# Finding a crystal with a chosen band gap among crystals of three elements

Which of 9 crystals of three elements has a band gap of 1.0 eV, within 0.1 eV? I calculate the band gap candidate by candidate with PBEsol in ABINIT. For the structures, I used those obtained earlier by relaxation with rev-vdW-DF2.

The candidates and their known mean atomic masses:

| candidate | structure | mean atomic mass (u) |
|---|---|---|
| MoTeSe | P-6m2 | 101 |
| ZnGeO2 | P4mm | 43 |
| TaWTe4 | P-6m2 | 146 |
| CdSnO2 | P4mm | 66 |
| GePbO2 | P4mm | 78 |
| PtSbSe3 | C2/m | 111 |
| MgGeO2 | P4mm | 32 |
| GaSBr | Pmmn | 61 |
| GeSnO2 | P4mm | 56 |

Among crystals of three elements, a higher mean atomic mass has mostly gone with a smaller band gap in earlier results. I let this guide my choice.

My first calculation is for MoTeSe. It gives 0.3 eV. Too low. The next candidate has a lower mean atomic mass: GaSBr (61 u). The result is 1.4 eV. The linear estimate points to a mean atomic mass of about 76 u. I take GePbO2, whose mean atomic mass of 78 u is nearest among the remaining ones, and get 0.9 eV. The result is close enough to 1.0 eV, so this crystal is my answer.